### The biaxial strain in the (111) plane at which Pd (fcc) has the wanted density

Which biaxial strain in the (111) plane puts the density of Pd (fcc) at 12.03 g/cm³, within 0.02 g/cm³? Calculations with PBEsol in SIESTA settle it. Runs are only available at -1.5, -0.75, 0, +0.75 and +1.5 %.

First run at 0 %, result 12.17 g/cm³. So far the result is too high. Because stretching a crystal usually lowers its density, the setting moves to +0.75 %, which gives 12.08 g/cm³. The last two runs, joined by a straight line, put the target near +1.17 %. The closest available, +1.5 %, gives 12.00 g/cm³. No setting reaches 12.03 g/cm³ within the tolerance. +0.75 % and +1.5 % are neighbours and bracket it, but both miss. The closest is +1.5 % with 12.00 g/cm³, and a straight line between the two results crosses 12.03 g/cm³ at about +1.22 %.